For AlGaIn2P4 (R3m), the strain along [11-20] under uniaxial stress is sought at which a transverse strain of −0.3 % is obtained, with a tolerance of 0.1 %. All runs were carried out with PBE in VASP. Runs are possible at -2.4, -1.2, +1.2 and +2.4 % only, and no other settings were considered.

The first calculation, at −2.4 %, gives 0.6 %. It is known that a crystal that is stretched in one direction usually shrinks across it. With the value so far too high, +1.2 % was therefore calculated next, giving −0.3 %. This is within the tolerance of the target, −0.3 %, and the search was ended after two runs.